Finding the pressure that gives Ni4PdPt3Si8 (Pm) a chosen lattice parameter c

The question here is at which pressure the lattice parameter c of Ni4PdPt3Si8 (Pm) reaches 7.6346 Å, within 0.0100 Å. We answer it with PBEsol calculations in VASP 6.6.1. The list of possible settings is short: 0, 5, 10 and 20 GPa. Nothing outside that list can be run.

We begin at 0 GPa, which gives 7.8828 Å. The result is too high. It helps to recall that pressure usually shortens the lattice parameters. Following that, we try 5 GPa, which gives 7.8147 Å. From the last two runs, a linear estimate says about 18.2 GPa. We go to 20 GPa, as close as we can get, and the result is 7.6401 Å. That falls within the tolerance, so we are done.